Which of 11 crystals that contain indium has a shear modulus of 112.6 GPa, within 4.0 GPa? We calculate the shear modulus with PET-OMat-S in UPET, one candidate after another.

The following table shows the formation energy of each candidate, taken from earlier calculations.

| candidate | structure | formation energy (eV/atom) |
|---|---|---|
| Al2GaInSb4 | I-42m | -0.13 |
| InCo3NiCu3 | P-6m2 | 0.17 |
| Sc7InN8 | R-3m | -1.68 |
| AlGaIn6N8 | P3m1 | -0.20 |
| Al2Ga3InAs5P | Cm | -0.37 |
| Al3In3As4P2 | Cm | -0.35 |
| AlIn2P3 | P3m1 | -0.34 |
| InSn5 | F222 | 0.02 |
| GaIn2AsP2 | Cc | -0.27 |
| In2B2AsP3 | Pm | 0.22 |
| GaIn4As5 | Imm2 | -0.25 |

The choice follows a trend from earlier results for crystals that contain indium: where the formation energy is higher, the shear modulus is mostly lower.

For the first candidate, GaIn2AsP2, the calculation yields 33.7 GPa.

This is too low, so we turn to a crystal with a lower formation energy: Al2Ga3InAs5P, with -0.37 eV/atom, which gives 37.0 GPa.

Since the result is too low, the next candidate has a lower formation energy. We choose Sc7InN8 (-1.68 eV/atom) and obtain 134.1 GPa.

After three runs, the search ends without a match. The results so far and the rule that guides the search place the wanted crystal at a formation energy between -1.68 eV/atom and -0.37 eV/atom, yet none of the untried candidates falls in this range. The closest result is that of Sc7InN8, at 134.1 GPa.